Sought is the biaxial strain in the (010) plane that brings the strain normal to the plane of TiAl2NiCu4 (Pmmm) to 1.0 %, to within 0.2 %, as calculated with HSE06 in the unnamed code. The setting must be one of -2, -1, +1 and +2 %, as no other runs are possible.

Starting at +1 %, the result is −1.0 %.

Here the value is too low. It is known that a crystal that is stretched in a plane usually gets thinner across it, so −1 % is chosen next. The run gives 0.9 %. Since this lies within the tolerance of the target value, no further runs are needed.